Which of the crystals that contain aluminium has the wanted effective hole mass

We look for a crystal among 10 crystals that contain aluminium whose effective hole mass is 0.25 mₑ, to within 0.06 mₑ. Candidates are calculated one by one with AM05 in SIESTA. The structures used here are not relaxed with the same method. They were relaxed earlier with PBEsol.

For each candidate, the band gap from earlier calculations is as follows.

```
candidate,structure,band gap (eV)
AlGa2In3N6,P31m,0.671
LaAlSe3,R-3c,0.705
Al2BP3,I-4m2,0.768
AlGaO3,C2/m,3.247
AlInO3,R-3c,2.135
Al2GaIn3N6,P31m,0.891
YAl2GaN4,Cm,2.185
Al2InSb2As,I-4m2,0.462
Al2Ga3InAsN5,P3,1.426
Al3Ga3As5P,Cm,1.405
```

Among crystals that contain aluminium, a larger band gap has mostly gone with a larger effective hole mass in earlier results. We use this to pick the next candidate.

We start with Al2BP3. Its effective hole mass is 0.34 mₑ. The result lies above the target, so the search moves to a smaller band gap. LaAlSe3, at 0.705 eV, gives 0.30 mₑ. This crystal is the one the search was for. It took two runs to find it.